# Picking one of the crystals that contain lead by its bulk modulus

In this exercise we look among 9 crystals that contain lead for one with a bulk modulus of 116.64 GPa, within 4.00 GPa. The bulk modulus is calculated for one candidate at a time with SevenNet-l3i5 in SevenNet.

Earlier calculations already give the formation energy for each candidate, as listed in the following table.

```
candidate      structure  formation energy (eV/atom)
Na2Pb6BiSbO12        R-3                     -1.1858
Si7Ge4PbC4          P3m1                      0.3868
CaHf2PbO6         P4/mmm                     -2.8981
Si7Ge3Pb2             Cm                      0.1801
TaAlPb2O6           Pmm2                     -2.1975
GaCu6Pb             Pmm2                      0.0580
Mg3Pb3Se2S4           Cm                     -0.8914
Si2SnPbC2           P3m1                      0.4434
HfTiPb2O6           P4mm                     -2.4427
```

The choice of candidates is guided by earlier results for crystals that contain lead, in which a higher formation energy mostly comes with a lower bulk modulus. Our first choice is Mg3Pb3Se2S4. Its bulk modulus is 47.88 GPa. Since we are below the target, the next candidate should have a lower formation energy. We choose HfTiPb2O6, whose formation energy is -2.4427 eV/atom, and get 99.51 GPa. The result lies below the target. Following the rule of thumb, we pick a crystal whose formation energy is lower, namely CaHf2PbO6 (-2.8981 eV/atom), and obtain 166.71 GPa. The results collected so far, read together with the rule behind the search, place the formation energy of the wanted crystal between -2.8981 eV/atom and -2.4427 eV/atom. Since no candidate that remains untried has a formation energy in that interval, the search stops here. The nearest value came from HfTiPb2O6, which gave 99.51 GPa.